**Memo: biaxial strain in the (0001) plane needed to reach a target in-plane stress for Si7C3 (R3m)**

Target: an in-plane stress of 1.7 GPa for Si7C3 (R3m), within 0.2 GPa. The setting varied is biaxial strain in the (0001) plane, and the in-plane stress is calculated with PBE using VASP 6.6.1. Runs are available only at -1.5, -0.75, +0.75 and +1.5 %.

Starting at -0.75 % yields -1.4 GPa.

Current result: too low. It is known that more stretching needs more tensile stress. That points to +1.5 %, which gives 2.2 GPa.

With the target bracketed by -0.75 % and +1.5 %, +0.75 % was chosen next and gives 1.4 GPa.

Result of the search: no setting found. The target, 1.7 GPa, falls between the values for the neighbouring settings +0.75 % and +1.5 %, and neither is close enough. +0.75 % is nearer, at 1.4 GPa. Interpolating linearly, the target would be reached at about +1.03 %.